The task is to find the biaxial strain in the (010) plane at which the minimum direct gap of HfGe2SnO8 (Cmm2) reaches 1.9 eV, within 0.1 eV. We answer it with LDA calculations in SIESTA. The calculations use crystal structures that had already been relaxed with another method, PBEsol. Calculations are available only at -2.4, -1.2, 0, +1.2 and +2.4 %, so the answer has to be chosen from among these settings.

Starting at 0 %, the result is 1.5 eV. That lies below the target. To learn which way to move, we add a run at −2.4 %, which gives 2.1 eV. The linear estimate from the last two runs is about −1.6 %, so the next run is at the nearest available setting, −1.2 %. It gives 1.8 eV. This meets the target of 1.9 eV within the tolerance, which ends the search.